This study searches 12 crystals that contain lithium for a minimum direct gap of 5.8 eV within 0.1 eV. Each candidate is evaluated in turn with PBEsol as implemented in FLEUR. All structures had been optimised with HSE06 before the present calculations.

Each candidate is listed below together with its mean atomic mass, which is known beforehand.

```
candidate	mean atomic mass (u)
LiGaO2 (R-3m)	27.2
Li2O (Pnma)	10.0
LiScO2 (R-3m)	21.0
Li2SnTe3 (Imm2)	85.9
Li4NF (R-3m)	10.1
Li4BrN (R-3m)	20.3
Li6I3N (P-3m1)	43.6
LiInSe2 (R-3m)	69.9
LiInS2 (R-3m)	46.5
Li6NCl3 (P-3m1)	16.2
Li9BiSb2 (Immm)	42.9
Li4IN (R-3m)	28.1
```

The choice of candidates is guided by the observation, from earlier results for crystals that contain lithium, that a higher mean atomic mass tends to coincide with a smaller minimum direct gap.

The initial calculation, for Li6NCl3, returns a minimum direct gap of 2.2 eV. Since the result lies below the target, the next candidate should have a lower mean atomic mass. The choice is Li2O (10.0 u), giving 5.7 eV. As this matches the target within the tolerance, the crystal sought has been found and the search terminates.